This section describes a search over 9 crystals that contain iron. The target is a maximum atomic spin moment of 2.521 μB, with a tolerance of 0.040 μB, and each maximum atomic spin moment is computed with r2SCAN in GPAW, one candidate at a time. Before these calculations, the structures were relaxed with a different method, rev-vdW-DF2. The candidates and their density of states near the Fermi level, as known from earlier calculations, are these:

```
candidate          DOS within 0.2 eV of the Fermi level (states/eV per atom)
FeNiSe2 (P-4m2)                                                        0.833
InFeTeSe (P3m1)                                                        0.429
FeCl2 (R-3m)                                                           0.712
NbFeSe4 (P-6m2)                                                        0.503
NbFeSe2S2 (P2/m)                                                       0.352
FeCl2 (CdI2 type)                                                      0.669
MnFeSe2 (P-4m2)                                                        0.421
NbFeTe2Se2 (P2/m)                                                      0.606
FeBr2 (CdI2 type)                                                      0.778
```

Earlier results for crystals that contain iron show that those with a higher density of states near the Fermi level mostly also have a larger maximum atomic spin moment. We used this to guide the choice of candidates. Our first candidate, InFeTeSe, gives a maximum atomic spin moment of 2.854 μB. Too high, so we move to a lower density of states near the Fermi level. The candidate NbFeSe2S2 has 0.352 states/eV per atom and gives 1.133 μB. A linear estimate from the last two results gives a density of states near the Fermi level of about 0.414 states/eV per atom. The closest remaining candidate is MnFeSe2, at 0.421 states/eV per atom. It gives 2.542 μB. That matches the target of 2.521 μB, and the search stops after three runs.